## Biaxial strain in the (001) plane required for a given volume per atom in Nb2WMo3 (Cmm2)

The biaxial strain in the (001) plane giving a volume per atom of 16.39 Å³ ± 0.02 Å³ for Nb2WMo3 (Cmm2) is sought. Runs are made with SevenNet-l3i5 in SevenNet. The available settings are limited to -3, -2, -1 and 0 %.

Run 1, at −1 %: 16.51 Å³. The value so far is too high. Since stretching a crystal usually gives it more volume, the next setting was taken on the side this indicates: −3 %, which gave 16.26 Å³. The linear estimate is about −2.0 %. Nearest setting: −2 %. Result: 16.39 Å³. This falls within the tolerance, so no further settings were tried.

All runs are collected below in the order performed.

| strain (%) | volume per atom (Å³) |
|---|---|
| −1 | 16.51 |
| −3 | 16.26 |
| −2 | 16.39 |